This search seeks the biaxial strain in the (110) plane at which the c-axis lattice thermal conductivity at 300 K of GaAlAs2 (P-4m2) equals 38.70 W/(m K) within 0.20 W/(m K), computed with PET-MAD-S 1.6 in UPET. Calculations are available only at -1.2, 0, +1.2 and +2.4 %.

A first calculation at 0 % yields 37.77 W/(m K). A second point is needed, as the value is too low and its trend unknown. At +1.2 %, it is 36.31 W/(m K). A linear estimate from the last two runs points to about -0.8 %. We run the nearest setting, -1.2 %, and obtain 38.82 W/(m K). With this result within tolerance, the search for 38.70 W/(m K) ends.